**Search over shear strain between [110] and [001] for a target band gap in MgS (rock salt)**

The question here is at which shear strain between [110] and [001] the band gap of MgS (rock salt) reaches 3.940 eV, within 0.010 eV. We answer it with calculations using G0W0@PBE in VASP 6.6.1. The structures used here are not relaxed with the same method. They were relaxed earlier with PBEsol. Results can be looked up for the settings 0, +1.5, +3 and +4.5 %, but not for any intermediate setting.

The first run, at 0 %, gives 4.194 eV.

The first run was made at an extreme setting, and the result was above the target. Only one side of the range is left to try. With +1.5 % the value is 4.120 eV.

A linear estimate from the last two runs puts the target near +5.1 %. We use the closest available setting, +4.5 %, and get 3.935 eV.

The result lies within the tolerance, and no further runs are needed.